### A search of crystals of the WC type for a chosen lattice parameter c

Calculations with PBEsol in VASP are used, one candidate at a time, to find which of 11 crystals of the WC type reaches a lattice parameter c of 3.014 Å, allowing 0.070 Å.

For each candidate, the table gives the mean atomic mass, which is known in advance.

| candidate | mean atomic mass (u) |
|---|---|
| ZrHf | 135 |
| LiRh | 55 |
| RuSi | 65 |
| CuAg | 86 |
| MgCd | 68 |
| CrN | 33 |
| CoAg | 83 |
| CdPt | 154 |
| YN | 51 |
| NbP | 62 |
| MoB | 53 |

Among crystals of the WC type, a higher mean atomic mass has generally gone together with a larger lattice parameter c in earlier results, which helps to decide which candidate to try.

The first candidate is CuAg, with a calculated lattice parameter c of 4.343 Å. As the result is too high, the search moves to a lower mean atomic mass and takes CrN (33 u), which comes out at 2.575 Å. A straight line through the last two results puts the target at a mean atomic mass of about 46 u. Of the candidates left, YN comes nearest, at 51 u, and gives 3.020 Å. The result lies within the allowed deviation from the target, and this crystal ends the search.